# Which value of the strain along [100] under uniaxial stress gives GaIn3Sb3As (Cm) the wanted volume per atom

The aim was a volume per atom of 33.122 Å³ for GaIn3Sb3As (Cm), within 0.030 Å³, by varying the strain along [100] under uniaxial stress. Calculations used PET-OMat-S in UPET 0.3.1. Only -1.5, -0.75, 0, +0.75 and +1.5 % are available as settings for the runs.

We started at 0 %. This gives 33.006 Å³. It is known that stretching a crystal usually gives it more volume. The result so far was too low, so the next setting was +0.75 %. This gave 33.141 Å³.

This is within the tolerance, and the search ends. The exact value of 33.122 Å³ corresponds to about +0.644 %, interpolated between the runs.